**Finding a crystal with a wanted longitudinal speed of sound among crystals of four elements**

Which of the 13 crystals of four elements reaches a longitudinal speed of sound of 5.628 km/s, within 0.200 km/s? We answer this by calculating candidates one at a time with r2SCAN in the unnamed plane-wave code.

Previous calculations supply the mean nearest-neighbour distance of each candidate. They are summarised in the following table.

```
candidate,mean nearest-neighbour distance (Å)
AlIn2Fe3Co6 (Immm),2.473
InAgTeSe (P1),2.786
Al4Co2RhRu (I4/mmm),2.504
LaSc2AlO6 (R3),2.015
Cu2HgSiTe4 (I-42m),2.596
Nb3Al2WC2 (P3m1),2.325
KLaTi2O6 (Fm-3m),2.112
GaInCu2O4 (P-3m1),1.902
Al6Cu3PtRu2 (P4/mmm),2.573
Rb2CuAuO2 (C2/m),2.192
BeCd3Se2S2 (Cmm2),2.337
Cs2Rb3KBr6 (Cmmm),3.572
KLaSn2O6 (Fm-3m),2.193
```

Within crystals of four elements, earlier results link a larger mean nearest-neighbour distance to a lower longitudinal speed of sound in most cases. This relation shapes the choice of candidates.

1. We started with Rb2CuAuO2, which gives 2.528 km/s.
2. Too low. We therefore moved to a smaller mean nearest-neighbour distance and took GaInCu2O4, with 1.902 Å. It yields 5.812 km/s.

This is within the tolerance, so this crystal is the one sought.